The maximum atomic spin moment of Fe2As (P4/nmm) is to be brought to 2.44 μB, with a tolerance of 0.01 μB, by varying the biaxial strain in the (001) plane. All values are obtained from PBE calculations in VASP. Only a limited set of settings is available for the calculations, namely -0.75, 0, +0.75 and +1.5 %.

At 0 %, the calculation yields 2.50 μB. This is too high, and from a single run the direction of the next step cannot be known. A second run is therefore made at -0.75 %, giving 2.43 μB. Since this lies within the tolerance, no further run is needed.